For InAg3 (Cu3Au type), the question is which strain along [001] under uniaxial stress brings the volume per atom to 19.020 Å³ within 0.005 Å³. Calculations with MACE-MPA-0 in MACE were used to find out. Only a fixed set of settings was available for the calculations, namely 0, +1, +2 and +3 %, so the answer has to be one of these.

The search began with a run at 0 %, giving 18.993 Å³. It is known that stretching a crystal usually gives it more volume. As the result up to this point was too low, this pointed towards +2 %, which gave 19.057 Å³.

A linear estimate from the last two runs puts the target at roughly +0.8 %, so the next run was at +1 %, the closest setting available. It gives 19.023 Å³. The result is within the tolerance of the target, so the search finished after three runs.